### Search over biaxial strain in the (001) plane for a wanted volume per atom of NaCuO (I4/mmm)

Sought: the biaxial strain in the (001) plane at which NaCuO (I4/mmm) has a volume per atom of 15.52 Å³, within 0.04 Å³. Calculations with MACE-MPA-0 in MACE 0.3.16. Of all settings, only -1, 0, +1 and +2 % can be used for runs.

At 0 % the value is 15.76 Å³. It is known that stretching a crystal usually gives it more volume. With the value too high, this favours −1 %, which gives 15.52 Å³. The search is complete after two runs, as this result lies within tolerance.